Finding the share of S replaced by Te that sets the formation energy of Pb2SeS (Cm)

Task: find the share of S replaced by Te at which Pb2SeS (Cm) has a formation energy of −0.4723 eV/atom, within 0.0040 eV/atom. The runs use PBE in GPAW 26.7.0. The available settings are 0, 33.3, 66.7 and 100 %, and no others.

First run: 0 %. Result: −0.5026 eV/atom.
The first run sat at an end of the range. Its value was too low. So only the settings on one side are left. We try 33.3 % next and get −0.4739 eV/atom.
This meets the target. At 33.3 % the value is −0.4739 eV/atom.